## Target maximum zone-centre phonon frequency without LO shift across crystals of three elements

Target: a maximum zone-centre phonon frequency without LO shift of 204.6 cm⁻¹, within 30.0 cm⁻¹. Candidates: 12 crystals of three elements. Method: PET-MAD-S 1.6 in UPET, one candidate per run.

Each candidate's mean atomic mass is known in advance and listed below.

```
candidate        mean atomic mass (u)
CaGe6N8 (Imm2)                     39
ZrSiO4 (F-43m)                     31
InAsF4 (Cmmm)                      44
BaLaCd4 (F-43m)                   121
SrPbS3 (R3m)                       78
Al4Sb3P (P-4m2)                    63
Na2HCl (R-3m)                      21
AlGa4Sb5 (R3m)                     91
In2CuAg5 (Pm)                     104
Ti3MoSi4 (Pmmm)                    44
YHfRu2 (P4/mmm)                   117
CaBeS4 (P2_1/c)                    30
```

Within crystals of three elements, earlier results indicate that the maximum zone-centre phonon frequency without LO shift is mostly lower where the mean atomic mass is higher. This guides which candidate comes next.

The first candidate is Ti3MoSi4, with a maximum zone-centre phonon frequency without LO shift of 422.3 cm⁻¹. Too high, so the search moves to a higher mean atomic mass and takes SrPbS3 (78 u), which yields 221.4 cm⁻¹. With this result, the crystal sought is found after two runs.